Looking through crystals that contain silver for a given Debye temperature

Among 11 crystals that contain silver, which one reaches a Debye temperature of 174.33 K, to within 7.00 K? Candidates are calculated one by one with PBEsol in the unnamed plane-wave code. The candidates and their known mean atomic masses are:

```json
[
  {"candidate": "LiAgB2S4 (I-4)", "mean atomic mass (u)": 33},
  {"candidate": "Al3AgAs2Se2 (P-4m2)", "mean atomic mass (u)": 62},
  {"candidate": "InAgTeSe (Pmm2)", "mean atomic mass (u)": 107},
  {"candidate": "ZnAg2GeSe2S2 (Fmm2)", "mean atomic mass (u)": 72},
  {"candidate": "AlAgSiS4 (I-4)", "mean atomic mass (u)": 42},
  {"candidate": "AlAg (NiAs type)", "mean atomic mass (u)": 67},
  {"candidate": "Ca2AlAgS4 (I-42m)", "mean atomic mass (u)": 43},
  {"candidate": "ZrInAgTe3 (P2_1/m)", "mean atomic mass (u)": 116},
  {"candidate": "AgSbS (Pnma)", "mean atomic mass (u)": 87},
  {"candidate": "Ti3Co4Ag (R-3m)", "mean atomic mass (u)": 61},
  {"candidate": "GaAgSiSe4 (I-4)", "mean atomic mass (u)": 75}
]
```

For crystals that contain silver, earlier results suggest that a higher mean atomic mass mostly goes with a lower Debye temperature, and the choice of candidates follows this. Starting with LiAgB2S4, the Debye temperature is 430.79 K. That is too high, so the next candidate should have a higher mean atomic mass: InAgTeSe, with 107 u. It gives 164.88 K. That is too low, so the next candidate should have a lower mean atomic mass: AgSbS, with 87 u. It gives 172.94 K. This is the crystal that was looked for, so the search ends here.